The target is a lattice parameter a of 3.2145 Å for YSc3InN5 (Imm2), within 0.0030 Å. The setting to vary is pressure. Each run uses MACE-MPA-0 in MACE 0.3.16. The settings at which a calculation may be performed are restricted to 0, 5, 10 and 15 GPa.

The search begins at 5 GPa. There the value is 3.2592 Å. So far the result was too high. It is known that pressure usually shortens the lattice parameters. That pointed to 10 GPa as the next setting. The run gave 3.2361 Å. The last two runs give a straight line. That line hits the target at roughly 14.7 GPa. So the next run is at 15 GPa. It yields 3.2153 Å. The target is met within the tolerance. That ends the search after three runs.